## Finding the right pressure for a chosen lattice parameter c in In3Ag5O4 (C2/m)

The goal is a lattice parameter c of 7.413 Å for In3Ag5O4 (C2/m), give or take 0.009 Å. The question is what pressure gets there. We use PBEsol calculations in the unnamed code to find out. Runs were possible at a fixed set of settings only. These were 0, 3, 6 and 12 GPa.

The first run is at 0 GPa. It gives 7.597 Å.

It is known that pressure usually shortens the lattice parameters. With the value too high, the search turns to 6 GPa. The result there is 7.524 Å.

A linear estimate from the last two results points to about 15.1 GPa. We run the closest setting, 12 GPa, and get 7.412 Å.

The value is within the tolerance. No further runs are needed.